**Locating a crystal with a set volume per atom among crystals of space group Immm**

Among 9 crystals of space group Immm, a volume per atom of 10.6 Å³, within 0.2 Å³, is sought. Each candidate is calculated in turn with SevenNet-l3i5 in SevenNet 0.13.0.

Each candidate is listed with its known mean atomic mass:

| candidate | mean atomic mass (u) |
|---|---|
| ZrTa2C3 | 82 |
| Sc3Ti2N3O4 | 28 |
| Zr2HfN3 | 67 |
| Pd3Pt2 | 142 |
| Sc2AlN3 | 26 |
| Ti3VO8 | 27 |
| Mg2CuO3 | 27 |
| Sr2CuO3 | 48 |
| Ca2CuO3 | 32 |

For crystals of space group Immm, earlier results link a higher mean atomic mass to a larger volume per atom in most cases. The choice follows this rule.

1. The search starts with ZrTa2C3, which gives 11.8 Å³.
2. The value lies above the target, so Sr2CuO3 is chosen for its lower mean atomic mass, 48 u. It yields 14.9 Å³.
3. Contrary to the rule of thumb, the result for Sr2CuO3 moved away from the target, which shows that mean atomic mass is not all that counts. As the result exceeds the target, the next candidate should have a lower mean atomic mass. Sc2AlN3, with 26 u, yields 10.6 Å³.

The target of 10.6 Å³ is met by Sc2AlN3, at 10.6 Å³, after three runs.